### Candidates among crystals that contain ytterbium for a set volume per atom

The search covers 14 crystals that contain ytterbium. The goal is a volume per atom within 0.6 Å³ of 20.1 Å³, computed with MACE-MPA-0 in MACE 0.3.16 for one candidate after another. The following table gives the mean atomic mass, already known, for each candidate.

```
candidate     structure  mean atomic mass (u)
Yb4SO3            Pm-3m                 96.53
YbPt5            P6/mmm                191.41
YbBi2ClO4        P4/mmm                 86.31
YbLuAl2O6         P-3m1                 49.80
Ba2YbRuO6         Fm-3m                 64.48
YbGdAl2O6         P-3m1                 48.03
YbS           rock salt                102.56
YbSi               Cmcm                100.57
YbLaTi2O6        P4/mmm                 50.37
YbLaAl2O6         P-3m1                 46.19
RbYb2TlSe2S2        R3m                107.25
YbYAl2O6          P-3m1                 41.19
YbMg2          P6_3/mmc                 73.89
YbScSi2            Amm2                 68.54
```

Earlier results for crystals that contain ytterbium show that those with a higher mean atomic mass mostly have a larger volume per atom. This guides the choice.

The first candidate is YbMg2, with a volume per atom of 28.0 Å³.

To bring the value down, the next choice has a lower mean atomic mass: YbYAl2O6, with 41.19 u, giving 12.0 Å³.

By a linear estimate, the target corresponds to a mean atomic mass of about 57.74 u. The next candidate is Ba2YbRuO6, nearest at 64.48 u, which gives 14.7 Å³.

The result lies below the target. A crystal with a higher mean atomic mass comes next, YbScSi2 (68.54 u), and gives 20.2 Å³.

This is the crystal the search was looking for. It took four runs.